Finding the share of Cd replaced by Hg at which CdTe (zinc blende) reaches a target volume per atom

We want a volume per atom of 35.41 Å³ for CdTe (zinc blende), within 0.02 Å³. The setting to change is the share of Cd replaced by Hg. All runs are r2SCAN calculations in VASP. The choice is limited to 0, 25, 50, 75 and 100 %. A run at a setting in between is not possible.

The first setting is 0 %. It gives 35.26 Å³. The first setting lies at the end of the range. Its value is too low. So the search continues on the one side that is left, with 25 %. This gives 35.33 Å³.

Fit a straight line to the last two points. It predicts the target at about 54 %. So we try 50 %, which gives 35.40 Å³. This meets the target. The search is over after three runs.